### Finding the biaxial strain in the (0001) plane that gives MoSe2 (P6_3/mmc) a desired minimum direct gap

At which biaxial strain in the (0001) plane does the minimum direct gap of MoSe2 (P6_3/mmc) come to 1.40 eV, within a tolerance of 0.03 eV? To answer this, a series of LDA calculations was run in ABINIT 10.8.3. The crystal structures used in these calculations had previously been relaxed with PBE+D3(BJ). Calculations are available only at -1.5, 0, +1.5 and +3 %, so the answer can be given only in terms of these settings.

At +3 %, the initial run produces 1.19 eV.

With the first run at one end of the range producing a value that was too low, only settings lying on one side were left to examine. Of these, +1.5 % came next, and the result was 1.32 eV.

A linear estimate from the two latest runs gives about +0.6 % for the target, and the nearest available setting, 0 %, produces 1.46 eV.

The search ends without a setting that meets the tolerance. The target of 1.40 eV lies between the results at the neighbouring settings 0 % and +1.5 %, yet neither comes close enough, the nearer being 0 % with 1.46 eV. A straight line between the two results would reach the target at about +0.6 %.